## Target band gap of GaAuGeSe4 (I-4) and the share of Se replaced by Te that yields it

The aim is to find the share of Se replaced by Te that brings the band gap of GaAuGeSe4 (I-4) to 0.41 eV, within 0.02 eV. We answer this with PBE in GPAW. The available settings are limited to 0, 25, 50, 75 and 100 %.

The search begins at 75 %, which gives 0.29 eV. The value falls short of the target. To find the direction, we run a second calculation at 50 %, which gives 0.31 eV. A further step in the same direction, to 0 %, gives 0.58 eV. From a straight line through the two most recent runs, the target lies at roughly 31 %. At 25 %, the closest available setting, we find 0.42 eV. This satisfies the tolerance, and the search concludes.